At which strain along [001] under uniaxial stress does the mean nearest-neighbour distance of W5Si3 (I4/mcm) come to 2.511 Å, within 0.001 Å? Runs with PET-OMAD-S in UPET were made to find out. Only the settings -1, 0, +1 and +2 % were available for the runs.

The run at 0 % came first and gave 2.507 Å.

So far the value had been too low. It is known that stretching a crystal usually moves its atoms apart. On that basis +1 % was chosen next, and it gave 2.511 Å.

That met the target of 2.511 Å within the tolerance, so the search stopped.